**What pressure gives Y2PF3 (Cmmm) the density we are after**

The question was at which pressure the density of Y2PF3 (Cmmm) reaches 3.179 g/cm³, to within 0.020 g/cm³. I've tried to answer it with PBEsol calculations in SIESTA. We can run at 0, 2, 4 and 6 GPa, but not at anything in between or beyond those.

A first calculation at 2 GPa came out at 3.234 g/cm³. Because pressure raises the density, a value that is too high tells you which side of the range to search. I therefore went to 0 GPa and got 3.137 g/cm³. None of the available settings gets within the tolerance. The target of 3.179 g/cm³ sits between the results for 0 GPa and 2 GPa, adjacent settings, and the better of them is 0 GPa with 3.137 g/cm³. A linear interpolation suggests the target would be reached at about 0.9 GPa.